### Selecting from crystals that contain oxygen by effective electron mass

Of 12 crystals that contain oxygen, the aim was to identify one with an effective electron mass of 0.30 mₑ, to within 0.02 mₑ. The effective electron mass was obtained with LDA+U in SIESTA, candidate by candidate. Prior to these calculations, r2SCAN had been used to relax the crystal structures. Before the search, the band gap of every candidate was available from earlier work, and these values were tabulated as follows.

| candidate | band gap (eV) |
|---|---|
| BaSnO3 (I4/m) | 1.4 |
| Sr3HfTiO7 (I4mm) | 2.1 |
| Al2Cu2S3O (Pm) | 0.9 |
| SnSiO4 (I-4) | 3.4 |
| SnO2 (P6_3/mmc) | 1.2 |
| Sr2HfTiO6 (Pmm2) | 2.6 |
| ZrTiPb2O6 (Pmm2) | 2.3 |
| PbZrO3 (cubic perovskite) | 2.2 |
| TiO2 (I4_1/amd) | 2.3 |
| HfSnO4 (Pnc2) | 2.8 |
| Sr2HfTiO6 (P4mm) | 2.8 |
| MgTiO3 (P4mm) | 3.2 |

Earlier results for crystals that contain oxygen showed that those with a larger band gap mostly had a larger effective electron mass, and this guided the choice of candidates. The search began with Sr3HfTiO7, which gave 0.71 mₑ. This was too high, so a crystal with a smaller band gap was tried next: Al2Cu2S3O, with a band gap of 0.9 eV. It gave 0.30 mₑ. With this result the crystal being looked for had been found, after two runs.